## Search over share of Se replaced by Te for a target mean nearest-neighbour distance in GaInSe2 (single layer)

We look for the share of Se replaced by Te that gives GaInSe2 (single layer) a mean nearest-neighbour distance of 2.5634 Å, to within 0.0040 Å, using PBEsol in the unnamed code. The setup allows runs at 0, 25, 50, 75 and 100 % and at no other settings.

We start at 50 % and get 2.6008 Å.

The result lies above the target. To find out which way to go, we run at 0 % and get 2.5528 Å.

The runs at 0 % and 50 % enclose the target. At 25 %, between the two, we obtain 2.5721 Å.

No setting meets the target. The neighbouring settings 0 % and 25 % bracket 2.5634 Å, yet both miss the tolerance. 25 % comes closest at 2.5721 Å, and linear interpolation puts the target near 14 %.